## Target maximum atomic spin moment: a search among crystals that contain sulfur

The question is which of 12 crystals that contain sulfur has a maximum atomic spin moment of 1.366 μB, within 0.100 μB. We calculate the maximum atomic spin moment one candidate at a time with PBE in CP2K 2026.2. We did not relax the structures in this step. That had already been done with PBEsol. We already have the density of states near the Fermi level of every candidate from earlier calculations. The table sums it up.

```
candidate	structure	DOS within 0.2 eV of the Fermi level (states/eV per atom)
La2TiMnS6	Fm-3m	0.35
Ga2FeS4	P-42m	0.13
TiCrAgS4	P2/m	0.13
Hf2TiS6	Immm	0.43
NiCu2SnS4	I-4	0.63
YCrAsS	P4/nmm	0.23
La2VCoS6	P4/mmm	0.86
Sr2VSnS6	P-3m1	0.33
La2MnNiS6	Fm-3m	0.34
La2TiCoS6	Fm-3m	0.22
RhMoS2O2	Cmmm	0.72
Ga2NiSe2S2	C2	0.36
```

Earlier results for crystals that contain sulfur show that a higher density of states near the Fermi level mostly goes with a smaller maximum atomic spin moment. We use that to guide the choice.

Our first run is on La2VCoS6, which gives 0.000 μB.

The result is below target, so a lower density of states near the Fermi level is called for. NiCu2SnS4 has 0.63 states/eV per atom and comes out at 0.580 μB.

A linear estimate from the last two points lands at about 0.32 states/eV per atom for density of states near the Fermi level. The closest remaining candidate is Sr2VSnS6 (0.33 states/eV per atom), which gives 1.308 μB.

The search is done, since this crystal is the match. Total: three runs.